## Finding a crystal with a set elastic constant C12 among crystals of space group R-3m

Runs with MACE-MPA-0 in MACE are used to find a crystal with an elastic constant C12 of 43 GPa, within 5 GPa. There are 13 crystals of space group R-3m to choose from, and they are calculated one at a time. The table shows the volume per atom for each candidate. These values were obtained in earlier calculations.

```
candidate	volume per atom (Å³)
Si3Sn	23.828
BeSnSe2	20.397
MnW3	15.219
ZnGeN2	10.088
CoCuSi4	13.809
Ni4CuAgSn2	14.053
MgCd2Ag4Sn	19.791
MnCdSe2	22.192
Co2Ni2Cu	11.104
MgMn2GaNi4	12.685
ScAl3Cd2O8	11.380
AgMo	16.457
SrPbSe2	30.960
```

The choice of candidates is guided by earlier results. For crystals of space group R-3m, those with a larger volume per atom mostly have a lower elastic constant C12. The first run is for MgMn2GaNi4. It gives 101 GPa. This result is too high. A crystal with a larger volume per atom is therefore next. This is MgCd2Ag4Sn, with a volume per atom of 19.791 Å³. It gives 50 GPa. A linear estimate from the last two results gives a volume per atom of about 20.766 Å³. The closest remaining candidate is BeSnSe2, with 20.397 Å³. Its result is 64 GPa. The value for BeSnSe2 moved away from the target. This shows that the volume per atom is only part of the picture. The search proceeds. To bring the value down I go to a larger volume per atom: MnCdSe2 at 22.192 Å³ gives 45 GPa. This is within the tolerance. This crystal is the one sought.